Target surface energy for Al2InN3 (P3m1): search over thickness of a film with (11-20) faces

The search looks for the thickness of a film with (11-20) faces that brings the surface energy of Al2InN3 (P3m1) to 1.49 J/m² within 0.01 J/m², using PBE calculations in VASP. Each run must use one of the following settings: 4.9, 6.5, 8.1 and 9.8 Å.

Run 1 at 6.5 Å: 1.51 J/m².

This is too high, and one run does not show which way to go, so a second run is made at 4.9 Å. It gives 1.66 J/m².

Since the last step led away from the target, the search turns to 8.1 Å, which gives 1.49 J/m².

This meets the target 1.49 J/m² within the tolerance. The search ends here, after three runs.